# Search for the biaxial strain in the (10-10) plane that gives TaNbC2 (P-6m2) a target mean nearest-neighbour distance

Target: a mean nearest-neighbour distance of 2.210 Å for TaNbC2 (P-6m2), within 0.001 Å, reached by adjusting the biaxial strain in the (10-10) plane. Each run is a PBE calculation in GPAW. No settings other than -1.2, 0, +1.2 and +2.4 % are available for runs.

First, 0 % is tried, giving 2.226 Å. So far the result is too high. It is known that stretching a crystal usually moves its atoms apart. The next setting was therefore −1.2 %, which gave 2.210 Å. With this, the target of 2.210 Å is matched within the tolerance. The search ends here.